For AlB7P8 (P-6m2), we look for the pressure that brings the mean nearest-neighbour distance to 1.8706 Å, within 0.0010 Å. Each setting is calculated with PBE+D3(BJ), using VASP. Possible runs are restricted to the settings 0, 1.5, 3, 4.5 and 6 GPa.

Run 1 is at 0 GPa. It gives 1.8819 Å. Current value: too high. Because pressure usually brings the atoms closer together, the search moves toward 3 GPa. Result: 1.8712 Å. The result falls within the tolerance. No further runs are needed.